Task: find which of 10 films with (10-10) faces has an electron affinity of 1.95 eV within 0.08 eV, calculating the electron affinity with PBE in VASP for one candidate at a time.

Known band gaps of the candidates, from earlier calculations:

| candidate | crystal structure | film | band gap (eV) |
|---|---|---|---|
| ScInO3(10-10) | P6_3/mmc | 6.0 Å | 1.47 |
| AlSb(10-10) | wurtzite | 3.8 Å | 1.81 |
| Na3LiI4(10-10) | R-3m | 3.9 Å | 2.92 |
| AlInCu2O4(10-10) | P-3m1 | 13.5 Å | 0.35 |
| BeTe(10-10) | wurtzite | 13.8 Å | 2.01 |
| Mg3Te2Se(10-10) | P6_3mc | 7.8 Å | 2.25 |
| MgTe(10-10) | P6_3mc | 8.0 Å | 1.99 |
| AlN(10-10) | P6_3/mmc | 14.3 Å | 1.76 |
| Sn2PbS3(10-10) | P-3m1 | 10.8 Å | 0.46 |
| SiC(10-10) | wurtzite | 8.0 Å, H-capped | 2.99 |

The choice is guided by earlier results for films with (10-10) faces: a larger band gap mostly means a smaller electron affinity.

The first run, for Mg3Te2Se(10-10), gives 3.45 eV.

To come down, the search turns to a larger band gap: SiC(10-10) (band gap 2.99 eV) yields 1.99 eV.

This crystal is therefore the answer, found after two runs.